### Targeting a prescribed band gap of K2S (antifluorite) via the pressure

At which pressure does K2S (antifluorite) attain a band gap of 4.697 eV (tolerance 0.030 eV)? This is addressed with G0W0@PBE calculations performed in ABINIT. Geometries were taken from a preceding PBEsol relaxation. Calculations are available only at the following settings: 0, 1.5, 3 and 6 GPa.

The first setting, 0 GPa, yields 4.215 eV. With the first result, obtained at the end of the range, lying below the target, the remaining candidates all lie on one side. 3 GPa follows and yields 4.522 eV. The linear estimate is 4.7 GPa. The nearest setting, 6 GPa, is calculated next and gives 4.715 eV. This agrees with the target within the tolerance. The search ends after three runs.

The complete run sequence, in order of execution, is given below.

```
pressure (GPa)  band gap (eV)
0                       4.215
3                       4.522
6                       4.715
```